# Minimum direct gap across crystals of three elements and the search for a target value

The task is to pick out, from 11 crystals of three elements, a crystal whose minimum direct gap is 1.37 eV within 0.10 eV. Each candidate is calculated in turn with LAK, using VASP. The relaxation of the structures was done separately, with PBE, before these calculations. The mean atomic mass of each candidate is already known and is listed below.

| candidate | structure | mean atomic mass (u) |
|---|---|---|
| Hf3Si3N8 | R-3m | 52.3 |
| Cd3Te2S | I-4m2 | 104.1 |
| AlGaO3 | R3 | 28.9 |
| Cd6Se5S | P3m1 | 91.8 |
| Sr2SnO4 | I4/mmm | 51.1 |
| LuSc2N3 | Immm | 51.2 |
| ZnSiO3 | C2/m | 28.3 |
| Al2Ga3As5 | I-4m2 | 63.8 |
| ZrTiO4 | P2_12_12 | 33.8 |
| SiGeO4 | C222_1 | 27.5 |
| Al7As3P4 | R3m | 38.4 |

What helps here is that, for crystals of three elements, earlier results show a higher mean atomic mass mostly going with a smaller minimum direct gap. I picked candidates on that basis.

I started with Al7As3P4, which gave 2.99 eV.

Since the result is above the target, I moved to a higher mean atomic mass and took Al2Ga3As5 (63.8 u), which gave 1.64 eV.

The result lies above the target. The next candidate was Cd6Se5S, with a higher mean atomic mass of 91.8 u, and it gave 1.37 eV.

Since that is close enough to 1.37 eV, this crystal is the one the search was meant to find, and the search ends after three runs.